Steering TiW (Cmmm) towards a target lattice parameter b through the share of Ti replaced by Hf

We set out to find which share of Ti replaced by Hf gives TiW (Cmmm) a lattice parameter b of 4.5486 Å, within 0.0030 Å, by calculating with CHGNet 0.3.0 in the chgnet package. The calculations can only be run at a fixed set of settings, however: 0, 6.25, 12.5 and 25 %.

The opening run is made at 25 % and returns 4.5853 Å.

The search began at an extreme setting, and the result came out too high. That leaves settings on one side only. Trying 12.5 % next gives 4.5596 Å.

A straight line through the last two runs reaches the target at about 7.1 %. The nearest available setting is 6.25 %, which gives 4.5468 Å.

That lies within the tolerance, and no further runs are needed.